At which strain along [1-100] under uniaxial stress does Ga2SeS (P6_3mc) have a uniaxial stress of −0.804 GPa, to within 0.200 GPa? Calculations with PBE+D3(BJ) in VASP are used to answer this. Runs are possible only at the following settings: -2, -1, +1 and +2 %.

A first run at +1 % comes out at 0.914 GPa. Our value at this stage is too high, and more stretching needs more tensile stress. The next setting is therefore −2 %, with a result of −1.883 GPa. Following a linear estimate from the last two results, the target lies near −0.8 %, so the next run is at −1 %. It gives −0.935 GPa. Here the result falls within the tolerance around the target −0.804 GPa, and the search ends.